Searching among point defects in crystals that contain aluminium for a target maximum gap near the Fermi level

Task: among 13 point defects in crystals that contain aluminium, find one with a maximum gap near the Fermi level of 2.211 eV to within 0.080 eV. Candidates are calculated one after another with PBE in the unnamed plane-wave code. For a start, here is the distance to the site's neighbours of each candidate from earlier calculations.

| candidate | crystal structure | defect | mean distance to neighbours (Å) |
|---|---|---|---|
| Y2Al2GaInN6 | P1 | 16.7% Ti | 1.994 |
| AlGaIn2N4 | Pm | As-doped, cell of 32 atoms | 2.434 |
| AlGa3O6 | R3 | Ge-doped, cell of 40 atoms | 2.062 |
| Al2Os | I4/mmm | Cd-doped, −1.6% biaxial strain in the (001) plane, cell of 48 atoms | 2.846 |
| Al2InSb3 | Cm | Zn-doped, cell of 24 atoms | 2.677 |
| Al2InAs3 | Imm2 | 16.7% Se | 2.638 |
| Al2O3 | C2/m | 12.5% Ge | 1.913 |
| LaYAl2O6 | R32 | Sn-doped, cell of 40 atoms | 2.165 |
| AlGaIn2O6 | R3 | Sn-doped, cell of 40 atoms | 2.096 |
| Al2AsP | Cm | Te-doped, cell of 48 atoms | 2.701 |
| AlGaAsP | I2_12_12_1 | Sn-doped, cell of 32 atoms | 2.628 |
| Al2InN3 | P3m1 | 25% Sn | 2.100 |
| AlN | zinc blende | Si-doped, cell of 54 atoms | 2.233 |

The choice is guided by earlier results for point defects in crystals that contain aluminium, where a larger distance to the site's neighbours mostly came with a smaller maximum gap near the Fermi level.

Te-doped Al2AsP goes first and gives 1.458 eV.

That falls short. Trying a smaller distance to the site's neighbours with As-doped AlGaIn2N4 (2.434 Å) gives 0.621 eV.

That went the wrong way for As-doped AlGaIn2N4. Distance to the site's neighbours clearly isn't the whole story, but the search goes on. A smaller distance to the site's neighbours is sought in the next candidate because the last result lies below the target. This leads to Al2O3 with 12.5% Ge, with 1.913 Å, which gives 2.173 eV.

That settles it: this is the crystal we were looking for.